The question is which of 11 vanadium-doped crystals that contain nitrogen reaches a change in volume per atom of −0.886 %, with a tolerance of 0.100 %. SevenNet-0 calculations in SevenNet test one candidate at a time.

Earlier calculations supply the distance to the site's neighbours for all candidates, which are listed here.

```
candidate     crystal structure                                                            defect  mean distance to neighbours (Å)
Si3N4                     I-43d                                         V-doped, cell of 28 atoms                             1.87
ZrHfN2                    P-6m2                                         V-doped, cell of 36 atoms                             2.27
Ge2SiN4                   I-42d                                         V-doped, cell of 28 atoms                             1.86
Si2N2O                   Cmc2_1                                         V-doped, cell of 40 atoms                             1.81
Zr2HfTi2NbN6               Amm2                                         V-doped, cell of 24 atoms                             2.17
CrW2MoN4                  P-3m1                                         V-doped, cell of 32 atoms                             2.22
Nb2MoN3                   P-6m2                                         V-doped, cell of 24 atoms                             2.19
ZrN                      I4/mmm  V-doped, +3% biaxial strain in the (001) plane, cell of 32 atoms                             2.31
TiNbCN                     P3m1                                         V-doped, cell of 36 atoms                             2.15
NbN                     WC type                                         V-doped, cell of 36 atoms                             2.22
ZrTi2CN2                 I4/mmm                                         V-doped, cell of 30 atoms                             2.20
```

Earlier results for vanadium-doped crystals that contain nitrogen link distance to the site's neighbours and change in volume per atom: where the distance to the site's neighbours is larger, the change in volume per atom is mostly smaller. This rule guides the search. The first candidate is V-doped TiNbCN, and its change in volume per atom comes out as −0.474 %. Too high, so the search moves to a larger distance to the site's neighbours. V-doped ZrTi2CN2, at 2.20 Å, gives −0.373 %. V-doped ZrTi2CN2 goes the wrong way, which shows that distance to the site's neighbours is not all that matters. The search continues from here. Since the value is too high, V-doped CrW2MoN4 follows, with its larger distance to the site's neighbours of 2.22 Å. The result is −0.930 %. This crystal meets the target within the tolerance, which ends the search.